Which biaxial strain in the (001) plane puts the in-plane stress of C (diamond) at 21.9 GPa, within 3.0 GPa? Calculations with r2SCAN+D3(BJ) in VASP settle it. Runs are only available at -2.4, -1.2, +1.2 and +2.4 %.

A first run at -2.4 % gives -32.0 GPa.

The value is too low, and since more stretching needs more tensile stress, the next run uses -1.2 %. It gives -15.2 GPa.

Drawing a straight line through the last two results gives about +1.4 %. At +1.2 %, the closest setting, the result is 14.0 GPa.

The last two runs, joined by a straight line, put the target near +1.8 %. The closest available, +2.4 %, gives 26.7 GPa.

The target of 21.9 GPa lies between the results for +1.2 % and +2.4 %, which are adjacent settings, yet neither is within the tolerance. +2.4 % comes closest at 26.7 GPa. Linear interpolation puts the crossing near +1.9 %.